## Tuning the maximum zone-centre phonon frequency without LO shift of Si (C2/m) by biaxial strain in the (010) plane

The aim is to find the biaxial strain in the (010) plane that brings the maximum zone-centre phonon frequency without LO shift of Si (C2/m) to 515 cm⁻¹, within 2 cm⁻¹. Each run is an r2SCAN calculation in the unnamed code. For reference, the available settings are 0, +1.2, +2.4 and +3.6 %, and no others.

The search starts at +1.2 %, with a result of 529 cm⁻¹. The value is above the target, and a single run cannot tell the direction, so we try 0 % next. The result is 542 cm⁻¹. A straight line through the last two runs reaches the target at about +2.5 %. The nearest available setting is +2.4 %, which gives 516 cm⁻¹. That is close enough to the target of 515 cm⁻¹, and the search stops here.